# Matching a prescribed ionisation energy within a set of films with (100) faces

The question is which of 13 films with (100) faces has an ionisation energy of 6.5 eV, within 0.1 eV. I calculate the ionisation energy for one candidate at a time with LDA in GPAW.

From earlier calculations I already have the band gap for every candidate:

```json
[
  {"candidate": "GaCu2BSe4(100)", "crystal structure": "I-4", "film": "13.3 Å", "band gap (eV)": 0.33},
  {"candidate": "Sc2GeTe2Se2(100)", "crystal structure": "Imm2", "film": "8.3 Å", "band gap (eV)": 0.34},
  {"candidate": "ScIn3Te2Se2(100)", "crystal structure": "–", "film": "8 Å, Se at the surface", "band gap (eV)": 0.82},
  {"candidate": "SiGe4(100)", "crystal structure": "C2/m", "film": "17.1 Å, H-capped", "band gap (eV)": 0.69},
  {"candidate": "Bi2TeO2(100)", "crystal structure": "I4/mmm", "film": "3.9 Å", "band gap (eV)": 0.82},
  {"candidate": "HfO2(100)", "crystal structure": "P4_2/nmc", "film": "7.0 Å", "band gap (eV)": 3.61},
  {"candidate": "Zn3SeS2(100)", "crystal structure": "Imm2", "film": "3.8 Å", "band gap (eV)": 2.63},
  {"candidate": "Ag2HgSiTe4(100)", "crystal structure": "I-42m", "film": "6.2 Å", "band gap (eV)": 0.88},
  {"candidate": "Si3Ge(100)", "crystal structure": "C2/m", "film": "18.9 Å, H-capped", "band gap (eV)": 0.66},
  {"candidate": "InHO2(100)", "crystal structure": "Pmn2_1", "film": "8.1 Å", "band gap (eV)": 1.64},
  {"candidate": "Al2InSb2As(100)", "crystal structure": "I-4m2", "film": "4.3 Å", "band gap (eV)": 0.93},
  {"candidate": "In3SbAsP(100)", "crystal structure": "Imm2", "film": "8.6 Å", "band gap (eV)": 0.60},
  {"candidate": "Bi2Se3(100)", "crystal structure": "Pnma", "film": "17.5 Å", "band gap (eV)": 0.84}
]
```

For films with (100) faces, earlier results show the band gap and the ionisation energy mostly rising together: a larger band gap, a higher ionisation energy. I choose the candidates with this in mind.

I start with ScIn3Te2Se2(100). Its ionisation energy comes out as 5.7 eV.

With the result below the target, I go to a larger band gap and calculate InHO2(100) (1.64 eV). It gives 6.5 eV.

The result is close enough to 6.5 eV, so this crystal is my answer.